**Zr3GeO8 (I-42m): locating a target density as a function of biaxial strain in the (001) plane**

For Zr3GeO8 (I-42m), the biaxial strain in the (001) plane yielding a density of 5.751 g/cm³ to within 0.010 g/cm³ is sought. PET-OMat-S calculations with UPET 0.3.1 are used for this purpose. Runs could be performed at -1.6, -0.8, 0, +0.8 and +1.6 % only.

An initial run at 0 % yields 5.838 g/cm³.
The current value was too high. Given that stretching a crystal usually lowers its density, a run at +1.6 % was carried out, and 5.717 g/cm³ was found.
A straight line through the last two runs reaches the target at about +1.15 %. The nearest available setting, +0.8 %, gives 5.777 g/cm³.
No setting meets the tolerance. The neighbouring settings +0.8 % and +1.6 % give results either side of the target of 5.751 g/cm³, but neither lies close enough. The nearer is +0.8 %, with 5.777 g/cm³, and a straight line between the two results reaches 5.751 g/cm³ at about +1.15 %.